# Finding the pressure at which LaB2ClO4 (P-1) has a given lattice parameter a

The task is to find the pressure at which LaB2ClO4 (P-1) has a lattice parameter a of 4.218 Å. A deviation of 0.006 Å is allowed. Each run is a calculation with MACE-MPA-0, done in MACE 0.3.16. A calculation is possible at 0, 4, 8 and 12 GPa, but at no other setting.

Start with 12 GPa. The calculation returns 4.137 Å. The value so far is too low. We know that pressure usually shortens the lattice parameters. So the next setting is 4 GPa, on the side this points to. It gives 4.216 Å. This meets the target of 4.218 Å within the tolerance. The search took two runs.